We want to find the thickness of a hydrogen-capped film with (111) faces at which the minimum direct gap of Si (diamond) reaches 1.85 eV, within 0.02 eV. We answer this with calculations using revTPSS in VASP 6.6.1. The relaxation of the structures was done beforehand, with PBE. Only the following settings are possible for the runs: 6.3, 9.5, 12.6 and 15.8 Å.

We start at 6.3 Å. The result is 2.07 eV. The search started at one end of the range, and the result was too high. That leaves only the settings on one side. I chose 12.6 Å for the next run. The result was 1.77 eV. The target lies between the results at 6.3 Å and 12.6 Å. So the next run is at 9.5 Å, between the two. It gives 1.86 eV. That is close enough to the target of 1.85 eV. The search stops here.